Which strain along [100] under uniaxial stress gives Zn5Ni4Pt (C2/m) a density of 10.42 g/cm³, within 0.01 g/cm³? Runs with PBEsol in VASP 6.6.1 are used to find it. Runs are available only at -3, -1.5, 0, +1.5 and +3 %.

The first run, at −3 %, gives 10.47 g/cm³. The last result was too high. The next setting was chosen on the side indicated by a known effect. That effect is that stretching a crystal usually lowers its density. With −1.5 %, the value is 10.45 g/cm³.

The direction was right, and the step was too small. At 0 %, further on, the result is 10.41 g/cm³. The target of 10.42 g/cm³ is reached within the tolerance. The search ends here after three runs.